The aim was to find the share of Ca replaced by Ag that brings the lattice parameter a of Ca (fcc) to 5.079 Å, within 0.070 Å. I calculated it with PW91 in GPAW 26.7.0. My runs can be set up at 0, 25, 75 and 100 % and nowhere else.

At 0 %, the first run gives 5.512 Å.

At the extreme setting used first, the result was too high. I therefore turned to the remaining side and ran 25 %, which gives 5.040 Å.

I accepted this value, since it lies within the tolerance, and made no further runs.

An interpolation between the runs gives about 22.9 % for exactly 5.079 Å.